For SnS2 (Fd-3m), the question is which share of S replaced by Se yields a density of 4.73 g/cm³, within 0.07 g/cm³. The answer is sought through rev-vdW-DF2 calculations performed with VASP. The admissible settings are limited to 0, 25, 62.5, 87.5 and 100 %.

A first calculation is made at 0 %, with the result 4.31 g/cm³. An extreme setting was used for the first run, and the resulting value fell short of the target. The remaining settings all lie on one side of it. Of these, 25 % came next and gave 4.69 g/cm³. The target is thereby reached within the tolerance, which ends the search after a total of two runs.